Calculations with PBE in VASP were used to find the biaxial strain in the (0001) plane that brings the density of Ga2SbAs (P3m1) to 5.11 g/cm³ within 0.01 g/cm³. Within this data set, the setting takes the values 0, +1, +2 and +3 % only.

Starting at 0 %, the calculation gives 5.19 g/cm³. The value obtained so far is too high, and stretching a crystal usually lowers its density. The search therefore moved to +2 %, where the result is 5.03 g/cm³. A linear estimate based on the last two runs gives about +1.0 %. Of the available settings, +1 % is closest. It yields 5.11 g/cm³. With this result inside the tolerance, the search is complete. It required three runs.